The question is at which share of Sr replaced by Ba the lattice parameter a of Sr3Zr2Nb2O12 (R-3m) reaches 5.8751 Å, within 0.0040 Å. It is answered by SevenNet-l3i5 calculations in SevenNet. No settings other than 0, 33.3, 66.7 and 100 % are accessible for the runs.

At 66.7 %, a value of 5.8829 Å is found in the first run. This is too high, and with one run it is not yet known which way to go. A second run is made at 0 %, giving 5.8399 Å.

The target lies between the results at 0 % and 66.7 %, so 33.3 % is tried next. It gives 5.8646 Å. The search ends without a setting inside the tolerance. Of the two neighbouring settings 33.3 % and 66.7 %, whose results enclose the target of 5.8751 Å, the closer one is 66.7 %, at 5.8829 Å. Linear interpolation between them places 5.8751 Å at about 52 %.

For reference, all runs are collected below in the order in which they were made.

```
share replaced (%)   a (Å)
66.7                5.8829
0                   5.8399
33.3                5.8646
```